Searching crystals of space group I-4m2 that contain oxygen for a chosen effective hole mass

To find which of 11 crystals of space group I-4m2 that contain oxygen reaches an effective hole mass of 3.683 mₑ, to within 0.060 mₑ, the candidates go through mBJ calculations in VASP one at a time. The atomic positions and cell shapes were taken from PBEsol relaxations done beforehand.

The following table lists the band gap of the candidates, known from earlier calculations.

\begin{tabular}{lr}
\hline
candidate & band gap (eV) \\
\hline
Hf2SiPbO8 & 3.434 \\
ScNbGe2O8 & 4.099 \\
SiGeO4 & 5.052 \\
NbInSiGeO8 & 3.802 \\
HfTiSiGeO8 & 3.640 \\
ScTaSiGeO8 & 5.249 \\
ZrSi2SnO8 & 4.494 \\
YTaSi2O8 & 4.821 \\
ScTaSi2O8 & 5.106 \\
ZrHfSiGeO8 & 5.974 \\
TiSi2SnO8 & 3.740 \\
\hline
\end{tabular}

A pattern from earlier results for crystals of space group I-4m2 that contain oxygen helps here: those whose band gap is larger mostly have an effective hole mass that is larger.

The search starts with YTaSi2O8, whose effective hole mass turns out to be 3.193 mₑ. The value is below the target, so the next choice is ScTaSiGeO8, with a larger band gap of 5.249 eV, and it gives 3.673 mₑ. That is close enough to the target to end the search, after two runs, with this crystal.